Using VASP and G0W0@PBE, the minimum direct gap of 12 crystals of three elements is calculated one candidate at a time until a value of 2.035 eV within 0.070 eV is found. The geometries used here were obtained from an earlier relaxation with rev-vdW-DF2.

Known values of mean atomic mass for all candidates are given in the following table.

| candidate | structure | mean atomic mass (u) |
|---|---|---|
| Zn2GeTe3 | P3m1 | 97.7 |
| Al2SeS | P-6m2 | 41.2 |
| GeSnO2 | P4mm | 55.8 |
| Cd3H4O5 | P-3m1 | 35.1 |
| GeSiC2 | P-6m2 | 31.2 |
| BaSn3O4 | Cm | 69.7 |
| GePbO2 | P4mm | 78.0 |
| Pb2SeS | P4/nmm | 131.4 |
| Ge4Se3S | Pm | 69.9 |
| B3AsN2 | Cm | 22.6 |
| W2SeS3 | P3m1 | 90.5 |
| WMo3Te8 | Pmm2 | 124.4 |

The choice is guided by earlier results for crystals of three elements, in which a higher mean atomic mass mostly came with a smaller minimum direct gap. Calculation of the first candidate, GeSnO2, yields 2.721 eV. As the last value lies above the target, W2SeS3, with a higher mean atomic mass of 90.5 u, follows. It yields 1.868 eV. By linear estimate, the target corresponds to a mean atomic mass of about 83.7 u. The next candidate is therefore GePbO2, whose mean atomic mass is 78.0 u. It gives 2.079 eV. This crystal is therefore the one sought, and the search ends after three runs.